# Tuning the effective electron mass of CdSe (zinc blende) by share of Cd replaced by Mg

This brief looks for the share of Cd replaced by Mg at which CdSe (zinc blende) has an effective electron mass of 0.19 mₑ, to within 0.01 mₑ. The calculations use vdW-DF3-opt1 and are run with Quantum ESPRESSO. These calculations start from structures that had already been relaxed with HSE06. For reference, the available settings are 0, 25, 50, 75 and 100 %, and no others.

A first run is made at 50 %. The result is 0.13 mₑ.

Since the result is too low and the direction is not yet known, the next run is at 100 %. It yields 0.19 mₑ.

With this, the target of 0.19 mₑ is reached within the tolerance, and no further runs are needed.